I looked for the share of Sb replaced by P at which Sr5Sb3O12 (P-1) has a density of 4.81 g/cm³, within 0.04 g/cm³. The runs used PBE in VASP 6.6.1. The calculations can only be done at 0, 33.3, 66.7 and 100 %, so those are the values to pick from.

I began with a run at 0 %. It came out at 5.58 g/cm³.

The value from the first run was too high, and that run already used an extreme setting. So the search can only go one way. 33.3 % comes next and gives 5.32 g/cm³.

A straight line through the two latest results hits the target near 99 %. The nearest setting is 100 %, and there the result was 4.78 g/cm³.

This lies within the tolerance of the target. The search took three runs.